For K2TaNbO6 (P4/mmm), the task is to find the pressure at which the electronic permittivity comes to 5.933, give or take 0.005. The runs were done with PBEsol in VASP 6.6.1. Keep in mind that we can only run the calculations at 0, 2, 4 and 8 GPa, so the answer has to be one of those settings.

I started at 0 GPa, which gives 5.989.

Starting at an extreme setting has a useful consequence here: the value was too high, so every remaining candidate lies on the same side. The next run used 4 GPa and returned 5.933. This result is within the tolerance, which ends the search.